## Adjusting biaxial strain in its plane to reach a set mean nearest-neighbour distance for SnS2 (single layer)

The mean nearest-neighbour distance of SnS2 (single layer) is to be brought to 2.6094 Å (tolerance 0.0020 Å) by varying the biaxial strain in its plane. Each run uses PBEsol in VASP 6.6.1. The calculations can be done at 0, +1, +2 and +4 % and at no other settings.

Run 1, at 0 %, gives 2.5694 Å.

So far the value is too low. The next run uses +1 %, chosen because stretching a crystal usually moves its atoms apart. It gives 2.5793 Å.

A linear estimate gives about +4.0 %. Run at +4 %, nearest possible: 2.6093 Å.

The target was 2.6094 Å, and this result is within tolerance. Done.